Calculations at the PBEsol level in the unnamed code were used to locate the share of Nb replaced by Ta at which Rb2KNb3O9 (P3m1) attains a lattice parameter c of 6.9721 Å, to within 0.0030 Å. Runs can be carried out only at 0, 33.3, 66.7 and 100 %, with no intermediate settings.

A first calculation at 0 % gives a value of 7.0180 Å. With the first run placed at one end of the range of settings and its result too high, all remaining candidates lie on a single side. Among them, 33.3 % comes next, and it gives 6.9950 Å.

According to a linear estimate from the last two runs, the target is reached at about 66 %. At 66.7 %, the closest available setting, we find 6.9708 Å. With this result inside the tolerance, the search stops, having taken three runs in total.